Calculations with LDA in CP2K 2026.2 were used to find the share of In replaced by Ga that brings the density of ScInN2 (P3m1) to 4.990 g/cm³ within 0.040 g/cm³. The computed settings are restricted to 0, 33.3, 66.7 and 100 %.

The search starts at 33.3 %, with a result of 5.236 g/cm³. Too high. With only one run, the direction is unknown, so 66.7 % was tried next. The result is 4.980 g/cm³. This value lies within the tolerance of the target, and the search stops here.